The goal is a volume per atom of 11.668 Å³ for Co3RhSi4 (R3), within 0.020 Å³, by adjusting the biaxial strain in the (0001) plane. The runs below were done with MACE-MPA-0 in MACE 0.3.16. Only the following settings can be run: 0, +0.8, +1.6 and +2.4 %.

Starting at 0 %, the calculation gives 11.447 Å³.
So far the result is too low, and because stretching a crystal usually gives it more volume, the search moves to +1.6 %. That run gives 11.680 Å³.
That falls within the tolerance around the target, which ends the search.